For Cu2SnS3 (Cc), we want the biaxial strain in the (001) plane that gives an in-plane stress of −2.854 GPa within 0.300 GPa. Calculations with PBEsol in GPAW settle this. The set of possible settings is limited to -2, -1, +1 and +2 %.

The first run, at +1 %, gives 1.392 GPa. Because more stretching needs more tensile stress, a value that is too high calls for −1 % next. This run gives −1.422 GPa. A straight line through the last two runs reaches the target at about −2.0 %. The nearest available setting is −2 %, which gives −2.844 GPa. This is within the tolerance, so the search ends here.